# Tuning the lattice parameter b of Sb4Te3Se3 (C2/m) by share of Te replaced by S

At which share of Te replaced by S does the lattice parameter b of Sb4Te3Se3 (C2/m) equal 4.16 Å, within 0.01 Å? The question is answered by PET-MAD-S 1.6+D3(BJ) calculations in UPET. The setting can take only the values 0, 33.3, 66.7 and 100 %, and no others are available for calculation.

The initial run is made at 100 % and gives 3.97 Å. The value from the first run was too low, and that run already used an extreme setting. So the search can only go one way. 66.7 % comes next and gives 4.04 Å.

A linear estimate from the last two runs places the target near 10 %. The closest available setting is 0 %, which gives 4.16 Å. This result lies within the tolerance, and the search ended.